Adjusting biaxial strain in the (001) plane to reach a chosen density for Co3Ni5B4 (Amm2)

The question is at what biaxial strain in the (001) plane the density of Co3Ni5B4 (Amm2) reaches 8.48 g/cm³, to within 0.01 g/cm³. It is answered by calculations with PET-OMat-S in UPET. The set-up allows -3, -2, -1 and 0 % only, so any answer has to come from one of these.

A first calculation at -1 % comes out at 8.28 g/cm³. -2 % was chosen next because stretching a crystal usually lowers its density and the last value was too low. It comes out at 8.38 g/cm³. A straight line through the last two runs reaches the target at about -3.0 %. The nearest setting available is -3 %, which gives 8.47 g/cm³. That is near enough to 8.48 g/cm³. Search finished after three runs.